This search looks through 11 crystals of space group Cm that contain nitrogen for a density of 3.21 g/cm³, within 0.20 g/cm³. I ran PBEsol calculations in VASP for one candidate after another.

The table below lists the mean atomic mass of each candidate, which was already known.

| candidate | mean atomic mass (u) |
|---|---|
| Y2Al3BN6 | 29.5 |
| Al2In3BN6 | 41.1 |
| Al2GaIn2N5 | 42.3 |
| Y3Sc2Ga3N8 | 42.4 |
| YSc2AlN4 | 32.7 |
| AlInB3N5 | 24.4 |
| GaIn5N6 | 60.7 |
| YInN2 | 57.9 |
| B5P4N | 19.2 |
| AlB3PN3 | 16.6 |
| Zr4HfV2N7 | 53.1 |

Earlier results for crystals of space group Cm that contain nitrogen show that those with a higher mean atomic mass mostly have a higher density. I use this to guide the choice.

I began with GaIn5N6, whose density I calculated as 6.82 g/cm³.

The result is above the target. Next came Y2Al3BN6, with a lower mean atomic mass of 29.5 u, which gave 4.20 g/cm³.

The two latest results, joined by a straight line, point to a mean atomic mass of roughly 17.7 u. I chose AlB3PN3, whose mean atomic mass of 16.6 u is closest, and got 2.78 g/cm³.

By a linear estimate from the last two results, the target corresponds to a mean atomic mass near 20.5 u. The closest candidate left is B5P4N, at 19.2 u. It gave 3.09 g/cm³.

With this result inside the tolerance, I have found the crystal, after four runs.